Ca3BN3 (P4/mmm): setting the band gap by adjusting the thickness of a film with (110) faces

The question was at which thickness of a film with (110) faces the band gap of Ca3BN3 (P4/mmm) reaches 0.88 eV, to within 0.01 eV. I've tried to answer it with PBE calculations in VASP 6.6.1. I should mention that I'm limited to 5.1, 7.6, 10.1 and 12.6 Å, and runs at any other setting aren't possible.

To begin with I did a run at 7.6 Å and got 0.85 eV. Since the result is below the target and one run says nothing about the direction, I ran a second calculation at 10.1 Å, which came to 0.77 eV. That step went the wrong way, so the next run was at 5.1 Å, on the other side. It gave 0.89 eV. That falls within the tolerance, so no further runs were needed.